Search across crystals that contain cobalt for a given formation energy

This workflow searches 14 crystals that contain cobalt for a formation energy of -1.8586 eV/atom, accepting results within 0.0900 eV/atom. Each candidate is calculated in turn with PBEsol in VASP.

The candidates, with their known values of mean atomic mass, are as follows.

```
candidate	mean atomic mass (u)
CaZrCo4Si4 (C2/m)	47.94
TaNb2Co3SiGe2 (Amm2)	79.66
CoNiO3 (R-3)	33.12
Co3Sn2S2 (R-3m)	68.33
Co3RuSi8 (Pm-3m)	41.88
Mg2ZnCoO4 (P4mm)	29.61
Ba2CoMoO6 (P4/mmm)	52.55
Cs2CoAgF6 (Fm-3m)	54.66
MnFe2CoB4 (Pm)	33.60
In4Co3Au (P3m1)	104.13
K2MnCoF6 (P4/mmm)	30.61
Co2Ni2PdPt3 (P4mm)	115.86
Mn2FeCo3P3 (Amm2)	48.38
Co6Ni5Ru3 (P3m1)	67.88
```

The choice of candidate is guided by earlier results for crystals that contain cobalt: in these, the mean atomic mass and formation energy mostly rise together, so a higher mean atomic mass points to a higher formation energy. For the first candidate, CaZrCo4Si4, the result is -0.7654 eV/atom. Too high. The next choice is Mg2ZnCoO4, whose mean atomic mass of 29.61 u is lower, and it yields -1.8887 eV/atom. With this result inside the tolerance, the crystal sought has been found.